Selecting from crystals of space group P6_222 by density of states near the Fermi level

We search 11 crystals of space group P6_222 for one with a density of states near the Fermi level of 0.49 states/eV per atom (to within 0.01 states/eV per atom), calculating candidates one by one with PBEsol in VASP.

The table below lists the volume per atom for every candidate, taken from earlier calculations.

```
candidate  volume per atom (Å³)
Al2Si                    15.580
TiSi2                    13.826
WPb2                     21.652
MoC2                      8.550
CrPb2                    24.546
CrC2                      6.965
Al2Sn                    20.086
NbAl2                    16.580
TaAl2                    16.485
TaGe2                    15.829
VSi2                     12.455
```

Earlier results for crystals of space group P6_222 show that those with a larger volume per atom mostly have a higher density of states near the Fermi level, which guides our choice among them.

The first result, for TaGe2, is 0.37 states/eV per atom. Since the value falls short, we try Al2Sn, whose volume per atom is larger at 20.086 Å³. It gives 0.49 states/eV per atom. That matches the target of 0.49 states/eV per atom, so this is the crystal sought.